The aim is to identify, among 9 crystals of space group R3m, one whose minimum direct gap equals 0.658 eV within 0.070 eV. Each candidate is calculated separately in VASP 6.6.1 using TPSS. The crystal structures had been relaxed with PBEsol before these calculations were performed. The following table lists the candidates together with their mean atomic mass, which is already known.

<table>
<tr><th>candidate</th><th>mean atomic mass (u)</th></tr>
<tr><td>CaScTlN2</td><td>63</td></tr>
<tr><td>Al4GaAs5</td><td>55</td></tr>
<tr><td>Al4GaP5</td><td>33</td></tr>
<tr><td>GeSe</td><td>76</td></tr>
<tr><td>Al4GaSb5</td><td>79</td></tr>
<tr><td>BeCdSeS</td><td>58</td></tr>
<tr><td>Zn2SeS</td><td>60</td></tr>
<tr><td>GeSnN2</td><td>55</td></tr>
<tr><td>Zn3Cd2Te2Se3</td><td>91</td></tr>
</table>

Previous results for crystals of space group R3m suggest that the minimum direct gap is mostly smaller when the mean atomic mass is higher, and the candidates are chosen accordingly.

The search begins with BeCdSeS, for which the calculated minimum direct gap is 2.150 eV.

With the value too high, Zn3Cd2Te2Se3 is chosen next for its higher mean atomic mass of 91 u. The calculation returns 0.244 eV.

A straight line through the last two results puts the target at a mean atomic mass of about 84 u. Among the remaining candidates, Al4GaSb5 comes nearest, with 79 u, and it gives 0.808 eV.

The search ends here without a match. Judging by the results obtained so far and by the rule that guided the search, the crystal sought should have a mean atomic mass between 79 u and 91 u, yet none of the candidates not yet computed falls within that interval. The closest value found was that of Al4GaSb5, at 0.808 eV.